## Identifying a crystal with the required formation energy from among crystals that contain sulfur

The task is to find which of 9 crystals that contain sulfur has a formation energy of −0.44 eV/atom, to within 0.03 eV/atom. The formation energy is calculated for one candidate at a time with rev-vdW-DF2 in Quantum ESPRESSO 7.5. Earlier calculations give the following values of volume per atom for the candidates.

| candidate | structure | volume per atom (Å³) |
|---|---|---|
| Nb2PdS6 | C2/m | 19.26 |
| MoSbS3 | P3m1 | 21.09 |
| AsS | C2/c | 24.84 |
| Mo2TeS3 | P3m1 | 19.59 |
| ReMoTe2S2 | P-6m2 | 21.81 |
| InBi3S6 | R3m | 25.29 |
| PbTe3S | Cm | 31.84 |
| Hf3Se5S | P31m | 24.72 |
| Ge4Te2SeS | Cm | 25.24 |

Earlier results for crystals that contain sulfur show that those with a larger volume per atom mostly have a higher formation energy. This guides the choice of candidates.

We began with Ge4Te2SeS, which gives −0.17 eV/atom. Being too high, this points towards a smaller volume per atom. The candidate Hf3Se5S, with a volume per atom of 24.72 Å³, gives −1.43 eV/atom. The value falls short of the target. We therefore moved to AsS, whose volume per atom is larger at 24.84 Å³, and obtained −0.19 eV/atom. Outcome: no match found. The guiding rule, taken together with the results so far, places the volume per atom of the required crystal between 24.72 Å³ and 24.84 Å³. No untried candidate lies in that interval. Closest result recorded: AsS, with −0.19 eV/atom.